This workflow looks for the biaxial strain in its plane that brings the film height of ReMoS4 (single layer) to 3.23 Å, with a tolerance of 0.02 Å. The calculations use PBEsol in Quantum ESPRESSO. Runs are available only at the following settings: 0, +1.5, +3 and +6 %.

The starting point is +6 %, and the result there is 2.96 Å. With the first run at the edge of the available settings already too low, the search can only continue in one direction. It proceeds to +1.5 %, where the result is 3.22 Å. That is close enough to the target of 3.23 Å, and the search stops after two runs.